We sought, among 8 crystals of space group R3m that contain phosphorus, a crystal with a lattice parameter a of 4.2140 Å to within 0.0100 Å. Candidates were calculated one after another with PW91 using SIESTA. For all candidates, the mean atomic mass is known in advance, as listed below.

| candidate | mean atomic mass (u) |
|---|---|
| BaZrPCl | 73.7 |
| BaHfPCl | 95.6 |
| BaTiPCl | 62.9 |
| B2PN | 16.7 |
| In2AsP | 83.9 |
| Ga7Sb4P3 | 76.3 |
| Al4Ga3As2P5 | 44.4 |
| GaIn3As3P | 83.7 |

The choice of candidates was guided by earlier results for crystals of space group R3m that contain phosphorus, in which a higher mean atomic mass mostly goes with a larger lattice parameter a.

We began with In2AsP, for which the lattice parameter a is 4.3132 Å.

As the result exceeds the target, we turned to a crystal with a lower mean atomic mass, namely Ga7Sb4P3 (76.3 u), which yields 4.2116 Å.

This crystal thus satisfies the target of 4.2140 Å within the tolerance and is the one sought.